In this exercise, the Debye temperature of 15 crystals of three elements is calculated candidate by candidate with PET-OMat-S in UPET, until one is found at 383.60 K within 10.00 K.

The known values of the mean atomic mass for the candidates are given in the following table.

| candidate | structure | mean atomic mass (u) |
|---|---|---|
| Ti2PdSi2 | P4/mbm | 51.7 |
| Al7In2Ni6 | R3 | 51.4 |
| NiAuSn | I4/mmm | 124.8 |
| Ag2GeTe3 | Cmc2_1 | 111.9 |
| MgCd4Se5 | R3m | 86.9 |
| CdSn3O4 | Pm-3m | 66.6 |
| CoNi2Pd | I-4m2 | 70.7 |
| SrScGa8 | C2/m | 69.0 |
| CrMoO6 | P4/mmm | 30.5 |
| TaNbN | P3m1 | 96.0 |
| Co4Si3Ge | Pm | 49.1 |
| Ru4SiPb3 | R3 | 131.7 |
| Fe3Co4Pt | P4/mmm | 74.8 |
| Mg2SnO4 | Pbam | 33.0 |
| Al2FeRh | Heusler | 53.2 |

The choice is guided by a tendency seen in earlier results for crystals of three elements: a higher mean atomic mass mostly goes with a lower Debye temperature. The first calculation, for CoNi2Pd, yields a Debye temperature of 416.41 K. Since the value is too high, the next candidate should have a higher mean atomic mass. We choose MgCd4Se5 (86.9 u), which gives 192.11 K. A straight line through the last two results puts the target at a mean atomic mass of about 73.1 u. Of the remaining candidates, Fe3Co4Pt comes nearest (74.8 u), and it gives 379.08 K. This crystal is therefore the one sought, and the search ends here.